The question is which biaxial strain in the (10-10) plane gives CdZnS2 (P3m1) a minimum direct gap of 0.93 eV, within 0.01 eV. It is answered by calculations with PBEsol, carried out in GPAW. Calculations are available only at the following settings: 0, +1, +2 and +3 %.

At +2 %, the first run yields 1.03 eV. This is too high, and one run does not show which way to move, so a second run is made at 0 %. It gives 1.21 eV.

The last two runs, joined by a straight line, point to about +3.1 %. The nearest setting that can be used is +3 %, giving 0.94 eV. This value is acceptable, being within the tolerance, and the search concludes with three runs in all.